The mean nearest-neighbour distance of ZnNi (P4/mmm) as a function of thickness of a film with (110) faces

To determine the thickness of a film with (110) faces that gives ZnNi (P4/mmm) a mean nearest-neighbour distance of 2.4728 Å (within 0.0020 Å), I performed calculations with PBE in Quantum ESPRESSO. Calculations are available only at the following settings: 3.8, 5.8, 7.7 and 9.6 Å.

A first calculation at 3.8 Å yields 2.4549 Å. I began at one end of the range of settings, and the result there was too low. All remaining candidates lie on the opposite side, so the second run uses 5.8 Å. It gives 2.4735 Å. With this result inside the tolerance, no further runs are needed. The search took two runs.